# Search over pressure for a chosen lattice parameter c of ZrTiGe2 (Pmmn)

The question was at which pressure the lattice parameter c of ZrTiGe2 (Pmmn) would be 4.77 Å, with a tolerance of 0.01 Å. It was answered by runs with PBEsol in SIESTA 5.4.2. Calculations could be carried out only at 0, 3, 6 and 9 GPa.

Starting at 3 GPa, the calculation returned 4.83 Å.

6 GPa was tried next and gave 4.77 Å. It had been chosen because the value was too high and because pressure usually shortens the lattice parameters.

The target of 4.77 Å was thereby met within the tolerance, and the search ended after two runs.